The defect formation energy of point defects in crystals that contain beryllium and the search for a wanted value

This section searches 13 point defects in crystals that contain beryllium for one with a defect formation energy of 4.6 eV, to within 0.2 eV. Candidates are calculated one at a time with PBEsol in VASP. For each candidate, the outward shift of the neighbours is already known from earlier calculations. These values are listed below.

<table>
<tr><th>candidate</th><th>crystal structure</th><th>defect</th><th>mean outward shift of neighbours (Å)</th></tr>
<tr><td>Zn3BeS4</td><td>R3m</td><td>Zn vacancy (site 2 of 3), cell of 31 atoms</td><td>-0.11</td></tr>
<tr><td>BeNi</td><td>P4/mmm</td><td>Be-on-Ni antisite, −0.8% biaxial strain in the (001) plane, cell of 32 atoms</td><td>0.01</td></tr>
<tr><td>Be4TeO7</td><td>F-43m</td><td>Te vacancy, cell of 47 atoms</td><td>0.15</td></tr>
<tr><td>HfBe2</td><td>P6/mmm</td><td>Hf vacancy, cell of 35 atoms</td><td>0.02</td></tr>
<tr><td>BeCdSn2As4</td><td>I-42m</td><td>Be vacancy, cell of 31 atoms</td><td>-0.23</td></tr>
<tr><td>K2Be2AsP</td><td>P-6m2</td><td>Be-on-As antisite, cell of 24 atoms</td><td>0.02</td></tr>
<tr><td>MnBe2</td><td>P6_3/mmc</td><td>Be vacancy (site 1 of 2), cell of 35 atoms</td><td>-0.06</td></tr>
<tr><td>BeAu</td><td>P2_13</td><td>Au vacancy, cell of 31 atoms</td><td>-0.04</td></tr>
<tr><td>Be3CdSe3S</td><td>R3m</td><td>Cd-on-S antisite, cell of 32 atoms</td><td>0.35</td></tr>
<tr><td>Be2Hg5Te7</td><td>R3m</td><td>Hg vacancy (site 4 of 5), cell of 41 atoms</td><td>-0.39</td></tr>
<tr><td>Be2SiGeAs4</td><td>I-4</td><td>Si vacancy, cell of 39 atoms</td><td>-0.23</td></tr>
<tr><td>BeSiN2</td><td>I-42d</td><td>Be-on-Si antisite, cell of 32 atoms</td><td>0.02</td></tr>
<tr><td>TiBe12</td><td>I4/mmm</td><td>Be vacancy (10-fold site), cell of 25 atoms</td><td>-0.02</td></tr>
</table>

Earlier results for point defects in crystals that contain beryllium indicate that a larger outward shift of the neighbours mostly goes together with a higher defect formation energy. The choice of candidates was based on this.

The first candidate is the Be vacancy in BeCdSn2As4, and its defect formation energy comes out as 1.8 eV. Since the result lies below the target, the next candidate should have a larger outward shift of the neighbours. This is the Zn vacancy in Zn3BeS4, with -0.11 Å, and its calculation gives 3.9 eV. A straight line through the last two results puts the target at an outward shift of the neighbours of about -0.07 Å. Of the remaining candidates, the Be vacancy in MnBe2 comes nearest, with -0.06 Å, and it gives 2.0 eV. The result for the Be vacancy in MnBe2 moved away from the target, contrary to the rule of thumb, which shows that the outward shift of the neighbours is not the only factor. The search nevertheless continues. With the result too low, the Hf vacancy in HfBe2 is chosen next for its larger outward shift of the neighbours of 0.02 Å. It gives 4.7 eV. The result agrees with the target of 4.6 eV within the tolerance, and the search among the crystals ends here.